Among 10 crystals with the half-Heusler structure, one was sought with an elastic constant C12 of 128.64 GPa, within 5.00 GPa. The PET-OMat-S calculations, run in UPET, took one candidate at a time.

For each candidate, the mean nearest-neighbour distance was known from previous calculations. These values are collected in the following table.

```
candidate	mean nearest-neighbour distance (Å)
VFeSi	2.3650
ScAuSn	2.8192
PtSiC	2.3742
ScPtSb	2.7670
TaIrSi	2.5773
LuNiSb	2.7088
NiSiGe	2.4180
CoRuSi	2.3804
LiGaGe	2.6020
MgInSb	3.0736
```

Among crystals with the half-Heusler structure, a larger mean nearest-neighbour distance had mostly gone together with a lower elastic constant C12 in earlier results. The search made use of this. First came LiGaGe, and its elastic constant C12 turned out to be 32.44 GPa. The value was too low, pointing to a smaller mean nearest-neighbour distance. The next candidate, VFeSi with 2.3650 Å, gave 128.97 GPa. This crystal met the target, and the search ended there.